Ti2Ag (I4/mmm): vary biaxial strain in the (001) plane until the volume per atom is 17.08 Å³ (tolerance 0.01 Å³). Calculated with rev-vdW-DF2 using CP2K. Runs are available only at -1, 0, +1 and +2 %.

The first calculation, at +1 %, gives 17.17 Å³. Because stretching a crystal usually gives it more volume, a value that is too high calls for a step toward 0 %. Run at 0 %: 17.07 Å³. This is within the tolerance around the target of 17.08 Å³, so the search ends here after two runs.